### Screening crystals that contain iron for a target transverse speed of sound

Among 13 crystals that contain iron, we seek one whose transverse speed of sound equals 2.883 km/s within 0.040 km/s, evaluating the candidates one after another with MACE-MPA-0 in MACE. The table below gives the volume per atom of each candidate, taken from earlier calculations.

| candidate | structure | volume per atom (Å³) |
|---|---|---|
| FeCo2Ni | Cmmm | 11.194 |
| FeCo2Pt | Pmmm | 12.599 |
| MnFeS2O8 | C2/m | 12.774 |
| Ti2MnFe | P4/mmm | 13.017 |
| Fe3Co2Pd7 | P-4m2 | 14.110 |
| FeSiPb | Ima2 | 17.282 |
| MnFeNi6 | Fm-3m | 11.271 |
| AlFe2Cu | Pmmm | 12.175 |
| ZrFe6SiGe5 | P-6m2 | 13.579 |
| FeCo | CsCl type | 11.661 |
| FeCo5Pt6 | Cmmm | 13.626 |
| Fe2Ni2PdPt3 | Pmmm | 13.733 |
| FeCo2Ni4Pt | P4mm | 11.742 |

Among crystals that contain iron, a larger volume per atom has mostly gone with a lower transverse speed of sound in earlier results, which helped direct the search. The search starts with FeCo2Ni4Pt, for which the transverse speed of sound is 2.998 km/s. Since the result lies above the target, we turn to a crystal with a larger volume per atom, namely FeCo2Pt (12.599 Å³), which yields 2.460 km/s. A linear estimate from the last two results places the target near a volume per atom of 11.925 Å³, so we take AlFe2Cu, the closest remaining candidate at 12.175 Å³, which yields 2.889 km/s. Its value matches the target of 2.883 km/s within the tolerance, so this crystal is the one the search was looking for.